### Finding a crystal with a target surface energy among films that contain tin

Using SevenNet-l3i5 in SevenNet 0.13.0, we compute the surface energy of 17 films that contain tin one by one until a candidate reaches 0.552 J/m² within 0.060 J/m².

For each candidate, the mean nearest-neighbour distance is known from earlier calculations, as the following table shows.

| candidate | crystal structure | film | mean nearest-neighbour distance (Å) |
|---|---|---|---|
| CuAuSn2(11-20) | P-3m1 | 8.5 Å | 2.682 |
| NaSnS2(11-20) | R-3m | 7.7 Å | 2.598 |
| AgSnBi(11-20) | R-3m | 9.0 Å | 2.849 |
| Ge2SnN4(010) | P2_1/m | 8.1 Å | 1.857 |
| LiMgPtSn(110) | F-43m | 9.1 Å | 2.728 |
| ZnSnO3(001) | C2/m | 7.5 Å | 1.979 |
| LiSn(110) | P2/m | 8.1 Å | 2.967 |
| SiGeSnN4(010) | P2_1/m | 6.2 Å | 1.777 |
| Cu2AuSn(100) | Ama2 | 6.7 Å | 2.605 |
| SnPbTeS(11-20) | R3m | 4.3 Å | 2.753 |
| CdSnAs2(110) | I-42d | 6.5 Å | 2.639 |
| SnO2(001) | Fd-3m | 4.5 Å | 2.069 |
| Ba2SnPbO6(100) | I4/m | 11.8 Å | 2.204 |
| Mg2SnO4(010) | Pbam | 14.7 Å | 2.013 |
| Mg2ZnSnO4(110) | I4mm | 8.7 Å | 2.021 |
| MgSnO3(0001) | R-3 | 18.8 Å | 2.040 |
| CuSnO2(100) | P4/nmm | 7.6 Å | 2.040 |

The choice of candidates follows a trend seen in earlier results for films that contain tin. In these, a larger mean nearest-neighbour distance usually comes with a lower surface energy.

For SiGeSnN4(010), the first candidate, the calculation gives 1.619 J/m².

The value exceeds the target. We therefore choose CuAuSn2(11-20), whose mean nearest-neighbour distance is larger at 2.682 Å, and obtain 0.574 J/m².

With this result inside the tolerance, the search identifies this crystal and concludes after two runs.